The task is to find the biaxial strain in the (0001) plane at which Se (P3_121) has a density of 5.54 g/cm³, to within 0.01 g/cm³. Calculations with PBE+D3(BJ), run in GPAW 26.7.0, are used for this. The admissible settings are -2.25, -1.5, -0.75 and 0 %, and no values between them are computed.

A first calculation at 0 % gives 5.42 g/cm³.

Result so far: too low. Physical basis for the next step: stretching a crystal usually lowers its density. Next setting: -1.5 %, giving 5.54 g/cm³.

Since this value is within the tolerance, no further run is needed. In total, the search took two runs.